Finding the strain along [1-100] under uniaxial stress that gives SnC (P6_3mc) a chosen mean nearest-neighbour distance

Task: find the strain along [1-100] under uniaxial stress at which SnC (P6_3mc) has a mean nearest-neighbour distance of 2.1608 Å, give or take 0.0010 Å. Each run uses PBEsol in GPAW. Runs are only possible at -2.4, -1.6, -0.8 and 0 %.

Run one, at 0 %, returns 2.1745 Å. The current value is too high. It is known that stretching a crystal usually moves its atoms apart. This points towards −1.6 %, which gives 2.1612 Å. The target is met at −1.6 %, with 2.1612 Å. In total we needed two runs.